This search looks for the share of Se replaced by S at which the mean nearest-neighbour distance of GeSe2 (Fdd2) comes to 2.3671 Å, to within 0.0070 Å. PBEsol calculations, run in the unnamed plane-wave code. We can compute at 0, 25, 41.7, 75 and 100 %, and at no setting in between.

Run 1: 100 %, result 2.2290 Å. Too low on the first run, which already used an extreme setting. The search can only continue on the opposite side. 75 % gives 2.2538 Å. Continuing past the last setting, 25 % gives 2.3115 Å. Right direction, not far enough. Next run at 0 %: 2.3711 Å. At 0 % the result, 2.3711 Å, meets the target of 2.3671 Å.

The table below lists every run from this entry in order of execution.

```
share replaced (%)  mean nearest-neighbour distance (Å)
100                                              2.2290
75                                               2.2538
25                                               2.3115
0                                                2.3711
```